**The mean nearest-neighbour distance of Zn2SiGeN4 (P2_1) as a function of share of Zn replaced by Mg**

Calculations with LDA, run in CP2K, are used to locate the share of Zn replaced by Mg at which the mean nearest-neighbour distance of Zn2SiGeN4 (P2_1) comes to 1.8246 Å, with a tolerance of 0.0007 Å. Calculations are available at 0, 25, 75 and 100 % and at no other settings.

A first calculation is made at 100 % and returns 1.8384 Å.

Too high a value from the first run, made at the end of the available range, leaves only one direction open. The next run therefore uses 25 % and gives 1.8294 Å.

Moving the same way as before, but further, the next run at 0 % gives 1.8248 Å.

The target of 1.8246 Å is thereby met within the tolerance, after three runs in all.